## Crystals that contain tungsten with a specified mean nearest-neighbour distance

This section searches 9 crystals that contain tungsten for a mean nearest-neighbour distance of 2.5600 Å within 0.0300 Å, calculating one candidate after another with PBE in the unnamed code.

The following table gives the known mean atomic mass of all candidates.

| candidate | structure | mean atomic mass (u) |
|---|---|---|
| WMoSi3Ge | Amm2 | 73 |
| HfTiW2O8 | Cmm2 | 60 |
| NbWO4 | Cmmm | 57 |
| InW | CsCl type | 149 |
| NbCrW2AsP | P4mm | 103 |
| TaWO4 | P-42_1m | 71 |
| HfWO5 | I4mm | 63 |
| Au5W3 | Im-3m | 192 |
| TiAl4W | Amm2 | 57 |

Among crystals that contain tungsten, a higher mean atomic mass has in earlier results mostly gone with a larger mean nearest-neighbour distance. The choice of candidates follows this rule. The first run, on HfTiW2O8, yields 1.9836 Å. Since the value lies below the target, InW is chosen for its higher mean atomic mass of 149 u. It yields 2.8735 Å. From a straight line through the two latest results, the mean atomic mass sought is about 118 u, so NbCrW2AsP, whose mean atomic mass of 103 u is nearest among those remaining, is calculated next. It gives 2.5686 Å. This is the crystal sought. The search is complete after three runs.